The task is to find, among 15 crystals that contain zinc, a crystal whose maximum zone-centre phonon frequency without LO shift is 132.8 cm⁻¹, allowing a deviation of 20.0 cm⁻¹. We calculate the candidates one after another with PET-OMat-S in UPET 0.3.1. The table below gives the mean atomic mass of each candidate, which is known in advance.

| candidate | mean atomic mass (u) |
|---|---|
| ZnAu3 (Cu3Au type) | 164.1 |
| Zn3Ge3B2C2 (P-6m2) | 46.0 |
| Mg2Zn4SeS5 (P3m1) | 45.8 |
| TiZnNiCu (P4mm) | 58.9 |
| Zn5PbS6 (P3m1) | 60.5 |
| LiLu2ZnIn2 (P-6m2) | 108.6 |
| ZnNiSe2 (R-3m) | 70.5 |
| Zn2SnAsP (P4mm) | 71.1 |
| ZnAg2Ge (F-43m) | 88.4 |
| ZnFe2Co (P4/mmm) | 59.0 |
| ZnCu2GeSe4 (I-4) | 72.6 |
| ZnTe (zinc blende) | 96.5 |
| LiZn (CsCl type) | 36.2 |
| Sr2ZnPdSi6 (Cm) | 51.6 |
| La2ZnSiO6 (P4/mmm) | 46.7 |

Within crystals that contain zinc, earlier results show that the maximum zone-centre phonon frequency without LO shift is mostly lower when the mean atomic mass is higher. This observation guides the choice that follows.

A first calculation is made for Sr2ZnPdSi6. The result is 335.3 cm⁻¹.

We are above the target, so we look for a higher mean atomic mass. The choice falls on ZnAg2Ge, with 88.4 u, which gives 120.9 cm⁻¹.

This crystal meets the target within the tolerance, which concludes the search.